Goal: find the share of P replaced by Ge that brings the lattice parameter c of AlBP2 (C2/m) to 6.3511 Å within 0.0100 Å, using PBEsol calculations in GPAW. Runs are available only at 0, 6.25, 12.5 and 25 %.

At 6.25 % the result is 6.2848 Å. That is too low, and one run does not tell me which direction to go, so I tried 25 % next. It gives 6.4796 Å. From the last two runs, a linear estimate points to about 12.6 %, so I chose 12.5 % as the nearest available setting. It gives 6.3490 Å. That is within tolerance, so I stopped there.